Which biaxial strain in the (0001) plane gives AlIn3O6 (R3) a minimum direct gap of 2.10 eV? The tolerance is 0.01 eV. Runs with PBE+D2 in Quantum ESPRESSO 7.5 settle this. These calculations start from structures relaxed with PBEsol. Runs are available only at the following settings: -3.6, -2.4, -1.2 and 0 %.

Run one is at -1.2 %. It gives 2.02 eV. This falls short of the target. A second setting is tried to see the trend. At -3.6 % the result is 2.10 eV. This lies within the tolerance, and the search ends.